## Locating a target ionisation energy among films that contain sodium

Which of 13 films that contain sodium has an ionisation energy of 3.7 eV, within 0.1 eV? The ionisation energy is calculated with PBEsol in VASP for one candidate at a time. For each candidate the mean nearest-neighbour distance is already known from earlier work of this kind and appears in the table that follows.

\begin{tabular}{lrrr}
\hline
candidate & crystal structure & film & mean nearest-neighbour distance (Å) \\
\hline
NaAgO2(100) & C2/m & 8.4 Å & 2.09 \\
Na4TlBrCl4(11-20) & R-3m & 8.1 Å & 2.75 \\
NaSbO2(001) & C2/c & 4.4 Å & 2.03 \\
NaBeAs(11-20) & P6\_3/mmc & 7.6 Å & 2.36 \\
NaZnP(100) & P4/nmm & 6.0 Å & 2.56 \\
NaBiSe2(11-20) & R3m & 7.4 Å & 2.67 \\
NaSb(001) & P2\_1/c & 5.5 Å & 3.01 \\
NaPF6(001) & Fm-3m & 11.7 Å & 1.70 \\
NaClO4(001) & Cmcm & 7.1 Å & 1.60 \\
NaC(110) & I4\_1/acd & 7.1 Å & 1.89 \\
Na2SO4(001) & Fddd & 6.2 Å & 1.73 \\
NaSbTe2(11-20) & R-3m & 8.7 Å & 2.90 \\
Na3SbS4(001) & I-43m & 10.7 Å & 2.56 \\
\hline
\end{tabular}

Earlier results for films that contain sodium show that those with a larger mean nearest-neighbour distance mostly have a lower ionisation energy. This relation guides the choice among the candidates.

NaBeAs(11-20) is taken first, with a result of 4.6 eV. Since the value is too high, NaZnP(100) is chosen next for its larger mean nearest-neighbour distance of 2.56 Å. It yields 3.9 eV. A straight line through the last two results suggests a mean nearest-neighbour distance near 2.62 Å. NaBiSe2(11-20), at 2.67 Å, is the nearest remaining candidate and yields 5.1 eV. Contrary to the rule of thumb, the result for NaBiSe2(11-20) moved away from the target. The mean nearest-neighbour distance does not settle the matter, so further candidates follow. To bring the value down, a crystal with a larger mean nearest-neighbour distance is needed. NaSb(001), with 3.01 Å, gives 3.7 eV. This crystal is therefore the one sought, and the search ends.